Calculations with r2SCAN in VASP are used, one candidate at a time, to find which of 11 films that contain titanium has an ionisation energy of 6.538 eV to within 0.100 eV.

Values of the mean nearest-neighbour distance, known from earlier calculations, are collected below for all candidates.

| candidate | crystal structure | film | mean nearest-neighbour distance (Å) |
|---|---|---|---|
| TiSiO4(010) | Cmmm | 12.6 Å | 1.8018 |
| HfTiS4(010) | Pc | 18.6 Å | 2.4060 |
| TiCoSb(110) | half-Heusler | 8.3 Å | 2.4041 |
| Li2TiO3(010) | C2/c | 4.3 Å | 1.9010 |
| TiO2(001) | P2_1/c | 5.0 Å | 1.8179 |
| TiCoBi(110) | half-Heusler | 6.3 Å | 2.4844 |
| Ti2N2O(010) | Cc | 10.2 Å | 1.8823 |
| TiTaAl2C4(010) | C2/m | 6.2 Å | 2.0533 |
| MgTiO3(001) | C2/m | 12.7 Å | 1.9032 |
| ZrTiO4(001) | C2/m | 14.4 Å | 1.9278 |
| TiSiC2(11-20) | P3m1 | 6.5 Å | 1.8636 |

Earlier results for films that contain titanium show that those with a larger mean nearest-neighbour distance mostly have a lower ionisation energy. This guides the choice among the candidates.

A first calculation for TiCoBi(110) yields 4.221 eV. Too low a result points to a smaller mean nearest-neighbour distance, and TiTaAl2C4(010), at 2.0533 Å, is calculated next, yielding 5.034 eV. Next comes TiSiO4(010), chosen for its smaller mean nearest-neighbour distance of 1.8018 Å because the last result was too low, and it yields 7.957 eV. A straight line through the last two results puts the target at a mean nearest-neighbour distance of about 1.9239 Å. Of the candidates left, ZrTiO4(001) comes nearest at 1.9278 Å, and it gives 6.483 eV. The tolerance is satisfied, which identifies this crystal as the one the search was looking for.